# Search among crystals of space group P4/mmm for a target longitudinal speed of sound

Among 8 crystals of space group P4/mmm, one with a longitudinal speed of sound of 4.2 km/s, within 0.1 km/s, was sought. Each candidate was calculated in turn with LDA in CP2K.

The mean nearest-neighbour distance of each candidate was known from earlier calculations and is listed below.

| candidate | mean nearest-neighbour distance (Å) |
|---|---|
| GeSnS2 | 2.7539 |
| Ge2SeS | 2.7062 |
| Ca3MgO4 | 2.2239 |
| GeSnTe2 | 3.0385 |
| GaInS2 | 2.6794 |
| LaSc2S4I | 2.5620 |
| GeSnSe2 | 2.8606 |
| Ge2Sn2TeSe3 | 2.9010 |

Among crystals of space group P4/mmm, a larger mean nearest-neighbour distance mostly went with a lower longitudinal speed of sound in earlier results, and the search made use of this. The first candidate was Ge2SeS, with a longitudinal speed of sound of 5.2 km/s. Being too high, this pointed to a crystal with a larger mean nearest-neighbour distance. The choice was GeSnSe2, with 2.8606 Å, and it gave 4.4 km/s. A straight line through the last two results put the target at a mean nearest-neighbour distance of about 2.8992 Å. Of the crystals left, Ge2Sn2TeSe3 came nearest (2.9010 Å), and it gave 4.2 km/s. With this, the crystal matching 4.2 km/s had been found, after three runs.